Search among 10 crystals of space group P4/mmm for a density of states at the Fermi level of 0.199 states/eV per atom, within 0.030 states/eV per atom. Method: PBEsol in FLEUR MaX-R8.1, one candidate per run. The calculations use structures relaxed earlier with PBE. Known mean atomic mass for all candidates:

```
candidate	mean atomic mass (u)
NaEuTl2	145.9
IrMoO6	48.0
FeCoNi2	58.0
CaCuO2	33.9
Ba2TiNbO6	51.1
CaCdO2	46.1
BaSnSO2	64.0
NaEuCd2	99.9
NaEuZn2	76.4
FeCoPd2	81.9
```

The choice relies on earlier results for crystals of space group P4/mmm: where the mean atomic mass is higher, the density of states at the Fermi level is mostly higher.

The search begins with NaEuZn2, which gives 0.862 states/eV per atom. Too high. Next is CaCuO2, with the lower mean atomic mass of 33.9 u, giving 0.178 states/eV per atom. This crystal is the one sought. Search complete.